**Matching a wanted elastic constant C12 within crystals of space group P-6m2 that contain tantalum**

This search looks for a crystal with an elastic constant C12 of 92.6 GPa, within 3.0 GPa, among 12 crystals of space group P-6m2 that contain tantalum. Each candidate in turn gets a PET-OMAD-S calculation in UPET 0.3.1.

Earlier calculations provide the following values of the mean nearest-neighbour distance for the candidates.

```
candidate	mean nearest-neighbour distance (Å)
ZrTaNb2N4	2.19
TaNb2P3	2.52
TiTaCu2	2.72
Hf2Ta2CN3	2.22
ZrTaN2	2.21
HfTaC2	2.24
Ta6AlSnC4	2.30
Ta3VN4	2.17
TaNb4C5	2.25
ScTi6Ta	2.86
TaNb4CN4	2.21
TaW2N3	2.19
```

Among crystals of space group P-6m2 that contain tantalum, a larger mean nearest-neighbour distance mostly goes with a lower elastic constant C12, according to earlier results. The search uses this to choose among the candidates.

We start with Ta3VN4, which gives 174.0 GPa. To bring the result down toward the target, we choose a larger mean nearest-neighbour distance: TiTaCu2 with 2.72 Å, giving 175.5 GPa. The result for TiTaCu2 increases the distance to the target, against expectation from its mean nearest-neighbour distance. The search proceeds with other candidates. To bring the result down toward the target, we choose a larger mean nearest-neighbour distance: ScTi6Ta with 2.86 Å, giving 92.4 GPa. This crystal matches the target of 92.6 GPa, so no further candidate is needed.